At which biaxial strain in the (001) plane does the density of VCoNiSi6 (I4mm) come to 4.40 g/cm³, within 0.01 g/cm³? The following runs with PBE in VASP settle this. The available settings are 0, +1, +2 and +3 %. Calculations at any other setting cannot be requested.

The first run, at 0 %, gives 4.53 g/cm³.

The current value is too high. Since stretching a crystal usually lowers its density, the next setting has to lie on the side that corrects this, which is +2 %. It gives 4.44 g/cm³.

A straight line through the last two runs reaches the target at about +2.9 %. The nearest setting available is +3 %, which gives 4.40 g/cm³.

Since this is close enough to 4.40 g/cm³, within the tolerance, no further runs are needed. The search took three runs in total.